Here the task is to find, among 11 crystals of two elements, a crystal whose density is 5.3 g/cm³, with a tolerance of 0.3 g/cm³. Each candidate is calculated separately with SevenNet-l3i5, running SevenNet 0.13.0. What I have to start with is the mean atomic mass of each candidate, listed below.

```
candidate   structure  mean atomic mass (u)
CoAs        NiAs type                 66.93
Ge3Sn           P-4m2                 84.15
NbSi2          I4/mmm                 49.69
YSn3       Cu3Au type                111.26
Sn3N4           Fd-3m                 58.88
Si5Sn3          P-43m                 62.07
RhBi        NiAs type                155.94
MnSi            P2_13                 41.51
NiSi            P2_13                 43.39
Nb3Rh           Pm-3n                 95.41
W3Mo2            Fmmm                148.68
```

Within crystals of two elements, earlier results point to a trend: the mean atomic mass and the density mostly increase together. I choose the next candidate with this in mind.

The first candidate is Si5Sn3. It gives 4.0 g/cm³.

Too low, then. I move to Ge3Sn, whose mean atomic mass is higher at 84.15 u, and get 5.3 g/cm³.

That is within the tolerance, so this is the crystal I was looking for.